We look for the biaxial strain in its plane that brings the electron affinity of MoO3 (single layer) to 6.998 eV, allowing a deviation of 0.030 eV. The runs are PBEsol calculations carried out in Quantum ESPRESSO. Calculations are available only at -2, -1, 0, +1 and +2 %, so the answer has to be chosen from among these settings.

Starting at 0 %, the result is 6.815 eV. Since the result is too low and a single point gives no direction, a second run at +1 % is needed. It yields 6.721 eV.

A linear estimate based on the last two runs gives about -1.9 %. The nearest possible setting, -2 %, yields 7.057 eV. The results at -2 % and 0 % lie on either side of the target. A run at -1 %, between these settings, gives 6.932 eV. Since no further setting lies between -2 % and -1 %, and neither of their results is within the tolerance of the target, no setting satisfies the condition. The closest is -2 %, which gives 7.057 eV. Linear interpolation between the two results suggests that 6.998 eV would be met at about -1.5 %.